# Volume per atom among crystals of space group P4/nmm that contain selenium

Among 16 crystals of space group P4/nmm that contain selenium, one is sought whose volume per atom equals 22.35 Å³ to within 0.50 Å³. Candidates are calculated in turn with r2SCAN, using VASP 6.6.1.

The mean atomic mass is already known for each candidate and is listed below:

\begin{tabular}{lr}
\hline
candidate & mean atomic mass (u) \\
\hline
Mg2SeS & 39.9 \\
LaCuSeO & 74.4 \\
ZrSiSe & 66.1 \\
SnPbTeSe & 133.1 \\
RbLiSe & 57.1 \\
SnPbSe2 & 121.0 \\
Cd2TeSe & 107.8 \\
HgPbSe & 162.3 \\
ZrSeO & 62.1 \\
Zn2SeS & 60.4 \\
CuBiSeO & 91.9 \\
Ge2SeS & 64.1 \\
SiSnSe & 75.3 \\
WSe3 & 105.2 \\
Sn2SeS & 87.1 \\
Pb2SeS & 131.4 \\
\hline
\end{tabular}

Earlier results for crystals of space group P4/nmm that contain selenium show that those with a higher mean atomic mass mostly have a larger volume per atom. This guides the choice of candidates.

The first candidate is SnPbTeSe, for which the volume per atom comes out as 30.95 Å³.

The value lies above the target. The search therefore turns to Sn2SeS, whose mean atomic mass of 87.1 u is lower, and obtains 27.75 Å³.

This is too high, so a crystal with a lower mean atomic mass is taken next: Zn2SeS, whose mean atomic mass is 60.4 u. It gives 17.58 Å³.

A straight line through the preceding two results points to a mean atomic mass of about 72.9 u. The candidate nearest this value is LaCuSeO (74.4 u), for which 18.11 Å³ is obtained.

As the result falls short of the target, the next candidate should have a higher mean atomic mass. SiSnSe, with 75.3 u, gives 22.65 Å³.

Since this result is within the tolerance, the crystal in question is the one looked for.